We want the lattice parameter c of Ga5Sb4As (Cm) at 10.515 Å, within 0.003 Å, and need the share of Ga replaced by Al that gets us there. Method: PBEsol, program: SIESTA. The available settings are limited to 0, 20, 60, 80 and 100 %, and the answer must be sought among these.

At 80 % the first run comes out at 10.539 Å. Too high so far. To see which direction helps, a second run at 100 %: 10.546 Å.

Drawing a straight line through the last two points puts the target near 11 %. So next is 20 %: 10.508 Å. 20 % and 80 % enclose the target. Trying 60 %, which sits between them, gives 10.524 Å. Neither 20 % nor 60 % gets within the tolerance of the target, although 10.515 Å lies between their results and the two settings are neighbours. The nearer one is 20 %, with 10.508 Å. A straight line through both results crosses 10.515 Å at about 38 %.